The question is which of 13 crystals that contain zinc has a volume per atom of 25.8 Å³, within 0.9 Å³. Candidates were calculated one after another with PBE using VASP. The candidates are listed below together with their known mean atomic mass.

\begin{tabular}{lrr}
\hline
candidate & structure & mean atomic mass (u) \\
\hline
MgZn2Te3 & P1 & 90 \\
Zn2SiN & P-3m1 & 43 \\
ZnO3 & Cu3Au type & 28 \\
Mg2ZnO3 & P4mm & 27 \\
Zn2CdTe3 & P6\_3mc & 104 \\
Zn3Se2S & P3m1 & 64 \\
ZnBi3 & ReO3 type & 173 \\
Zn2CdH6 & Fm-3m & 28 \\
ZnSi2Pb2 & I4/mmm & 107 \\
ZnBeSe2 & P-4m2 & 58 \\
ZrZnN & P4/mmm & 57 \\
Zn2GaO2 & P4/mmm & 46 \\
ZnSe4 & C2 & 76 \\
\hline
\end{tabular}

Among crystals that contain zinc, a higher mean atomic mass has been found in earlier results to go mostly with a larger volume per atom, and the choice of candidates was guided accordingly.

A value of 8.7 Å³ was obtained for the first candidate, Zn2CdH6. A crystal with a higher mean atomic mass was needed after this low value, and Zn2CdTe3, at 104 u, was calculated, giving 31.8 Å³. A straight line through the last two results indicates a mean atomic mass near 84 u. Among those left, MgZn2Te3 (90 u) is nearest and gave 31.2 Å³. This result is too high, so a candidate with a lower mean atomic mass was taken next: ZnSe4, with a mean atomic mass of 76 u. It gave 26.0 Å³. With this, the sought crystal was found after four runs in total.